Finding the pressure at which AlGaBN3 (P3m1) reaches a given change in volume per atom

Exercise: at which pressure does the change in volume per atom of AlGaBN3 (P3m1) reach -2.663 %, within 0.200 %? We answer this with PBEsol calculations in ABINIT. Consider only 2.5, 5, 7.5 and 10 GPa, since runs at any other setting are not possible here.

The first run, at 2.5 GPa, gives -1.098 %.

The first value is too high, and it was obtained at an end of the range. Only one direction is left. Setting 5 GPa gives -2.129 %.

The change was in the right direction but insufficient. Continuing to 7.5 GPa gives -3.112 %.

Result. Between 5 GPa and 7.5 GPa there is no further setting, and the target -2.663 % lies between their results. Neither is within the tolerance. The best available choice is 7.5 GPa, which gives -3.112 %. Interpolating linearly, the target corresponds to about 6.4 GPa.